Calculations with PBE+D3 in VASP are used to find the thickness of a film with (010) faces at which the ionisation energy of Zn2CdHgS4 (Cm) equals 6.12 eV within 0.01 eV. The calculations start from structures already relaxed with PBEsol. The available settings are 3.9, 5.9, 7.9 and 9.9 Å. No other setting can be run.

The search begins at 9.9 Å, with a result of 5.84 eV. The search began at the limit of the available settings, and the result there was too low. With only one direction left open, the next run took 5.9 Å and returned 6.00 eV. Right direction, too small a step. The next run, at 3.9 Å, gives 6.12 eV. That result is within the tolerance, and the search stops after three runs.